Searching films with (110) faces that contain selenium for a target electron affinity

Using PBEsol in GPAW, we look through 17 films with (110) faces that contain selenium one by one for an electron affinity of 3.0 eV, within 0.1 eV.

The band gap of each candidate is already known from earlier calculations and is listed below.

| candidate | crystal structure | film | band gap (eV) |
|---|---|---|---|
| TlCuSe2(110) | I-42d | 6.2 Å | 0.263 |
| Ga2Cu2Te3Se(110) | – | 8 Å, Se at the surface | 0.933 |
| GeSnSeS(110) | Pmc2_1 | 14.6 Å | 0.722 |
| GaCuSe2(110) | I-42d | 3.9 Å | 1.880 |
| Pb4Se3S(110) | P4/mmm | 15.1 Å | 0.554 |
| Cd2TeSe(110) | – | 9 Å, Te at the surface | 1.224 |
| Pb5Te2Se3(110) | C2/m | 8.3 Å | 0.866 |
| Ti3Sn3Se2S10(110) | – | 8 Å, Se at the surface | 0.554 |
| NaLiAl2Se4(110) | C222_1 | 13.2 Å | 2.399 |
| ZnSe(110) | zinc blende | 17.9 Å | 1.565 |
| SrSe(110) | rock salt | 19.7 Å | 1.720 |
| AlAgSe2(110) | I-42d | 6.3 Å | 1.280 |
| CdSe(110) | zinc blende | 10.7 Å | 1.208 |
| Zn5Se3S2(110) | – | 10 Å, S at the surface | 1.757 |
| PbSe(110) | rock salt | 4.3 Å | 1.508 |
| Cd5Se2S3(110) | – | 10 Å, Se at the surface | 1.344 |
| CsKSe(110) | half-Heusler | 8.5 Å | 1.614 |

For films with (110) faces that contain selenium, previous results suggest that the electron affinity is usually smaller when the band gap is larger. This steers the search.

Starting with ZnSe(110), the result is 4.1 eV. Since the value is too high, a crystal with a larger band gap comes next. That is NaLiAl2Se4(110), at 2.399 eV, and it yields 3.1 eV. That matches the target of 3.0 eV, and the search stops after two runs.